Among 10 crystals of four elements, is there one whose maximum zone-centre phonon frequency without LO shift comes to 758 cm⁻¹, within 20 cm⁻¹? The maximum zone-centre phonon frequency without LO shift of each candidate is worked out in turn, using MACE-MPA-0 in MACE 0.3.16. What we do know beforehand is the mean atomic mass of every candidate, as follows.

```
candidate   structure  mean atomic mass (u)
Hf2Ta3MoC6         Cm                    89
MgZn2HgO4        P3m1                    52
AlGaIn2Se6         Cm                    80
Ni6PdIrSi8         Pm                    55
Sr2GaAgO4      P4/mmm                    52
GaIn2BiSb2       Imm2                   125
ZnCdSeS          Pmm2                    72
HfWGe2O8         Cmm2                    53
TiSi2GeO8        P3m1                    25
SrHfAl2O6       I-42m                    42
```

Previous results for crystals of four elements suggest a useful rule: where the mean atomic mass is higher, the maximum zone-centre phonon frequency without LO shift is mostly lower. The search makes use of this.

First up is Sr2GaAgO4: its maximum zone-centre phonon frequency without LO shift comes out at 639 cm⁻¹. That is too low, so the next candidate should have a lower mean atomic mass: SrHfAl2O6, with 42 u. It gives 745 cm⁻¹. With that result, the search has found its crystal, after two runs.